The task is to pick out, from 14 crystals that contain aluminium, one that has a volume per atom of 9.42 Å³ within 0.50 Å³. We calculate the volume per atom for a single candidate at a time with r2SCAN, run in VASP.

We already know the mean atomic mass for all candidates, and it is listed below.

```
candidate        structure  mean atomic mass (u)
Al6Cu5Ir              Pmmm                    56
Al2Ga3BN6             P3m1                    30
Sc3Al3GaIn4BN12         P3                    38
V3Al2N              P4_132                    37
ScAlN2              P4/mmm                    25
AlGa3SbN3             Pmm2                    50
Al3In2As4N              Cm                    62
AlW                   Cmmm                   105
Sc3AlGaN5             I4mm                    30
Al2SiO5                P-1                    20
AlAsO4                 I-4                    28
AlGaRh2            Heusler                    76
YScAlN3                 Pm                    34
Al3In2Sb2As3           R3m                    78
```

For crystals that contain aluminium, earlier results suggest that a higher mean atomic mass usually goes together with a larger volume per atom. This gives us a useful hint about which candidate to try next.

1. The first candidate is AlAsO4, and the calculation gives a volume per atom of 16.37 Å³.
2. To bring the value down toward the target, we pick a crystal with a lower mean atomic mass, namely Al2SiO5 with 20 u. It yields 9.16 Å³.

The calculation for Al2SiO5 gives 9.16 Å³, which meets the target of 9.42 Å³. The search took two runs.